### Selecting among point defects in crystals that contain silicon by change in volume per atom

The candidates are 17 point defects in crystals that contain silicon, and the target is a change in volume per atom of −2.7 %, within 0.4 %. Calculations with PBE in CP2K treat them one at a time. Earlier calculations give the distance to the site's neighbours of each candidate, listed in the table below.

| candidate | crystal structure | defect | mean distance to neighbours (Å) |
|---|---|---|---|
| Ni5Pt3Si4 | P3m1 | 25% Bi | 3.08 |
| SiSn | R3m | 20% Bi | 2.93 |
| SiGe | zinc blende | 3.7% C | 2.05 |
| Ti2PtIrSi4 | Pm | 25% Hf, +1.5% biaxial strain in the (100) plane | 2.85 |
| Ni7Si4 | P-6m2 | 25% Ga | 2.51 |
| MoSiC2 | P6_3mc | 25% Ta | 2.07 |
| Ni3PtSi4 | R3 | 25% Al | 2.66 |
| NiRuSi2 | Pmn2_1 | 25% Al | 2.54 |
| Si3Ge2 | C2/m | 8.33% Co | 2.28 |
| SiGe3 | P6_3mc | B-doped, −1.6% biaxial strain in the (0001) plane, cell of 32 atoms | 2.13 |
| SiGe15 | P3m1 | 2.22% Bi | 2.75 |
| TiSi2GeN4O2 | P1 | 25% Cl | 2.32 |
| SiGe2 | P3m1 | 2.78% As, +4.5% biaxial strain in the (0001) plane | 2.55 |
| NiPtSi2 | Pmc2_1 | 25% Cu | 2.61 |
| WSi2 | I4/mmm | 20% V | 2.58 |
| Ta5Si3 | I4/mcm | 5% Nb | 2.57 |
| Si7Ge | R3 | As-doped, −1.5% biaxial strain in the (0001) plane, cell of 32 atoms | 2.45 |

Among point defects in crystals that contain silicon, a larger distance to the site's neighbours mostly goes with a larger change in volume per atom, according to earlier results. The search uses this trend to pick the next candidate. The first candidate is Ti2PtIrSi4 with 25% Hf, with a change in volume per atom of 1.7 %. The next candidate, Ni7Si4 with 25% Ga, has a smaller distance to the site's neighbours of 2.51 Å, chosen because the last result was too high. Its result is 2.8 %. The result for Ni7Si4 with 25% Ga moved away from the target, against the rule of thumb, so the distance to the site's neighbours is not all that matters. The search continues. With the result above the target, the search moves to a smaller distance to the site's neighbours and takes MoSiC2 with 25% Ta (2.07 Å), which gives 1.2 %. Since the result exceeds the target, the next choice is SiGe with 3.7% C, whose distance to the site's neighbours of 2.05 Å is smaller. It yields −2.4 %. After four runs, SiGe with 3.7% C gives −2.4 % and meets the target.